### Adjustment of biaxial strain in the (001) plane to reach a specified density for Sr2ZrO4 (I4/mmm)

For Sr2ZrO4 (I4/mmm), the biaxial strain in the (001) plane yielding a density of 5.37 g/cm³ to within 0.02 g/cm³ is sought. PBEsol calculations with GPAW 26.7.0 are used for this purpose. Runs could be performed at -4.5, -3, -1.5 and 0 % only.

An initial run at −4.5 % yields 5.49 g/cm³. −3 % was tried next, because the value so far was too high and stretching a crystal usually lowers its density. It gave 5.38 g/cm³. The target of 5.37 g/cm³ is thus met within the tolerance, and no further runs were required.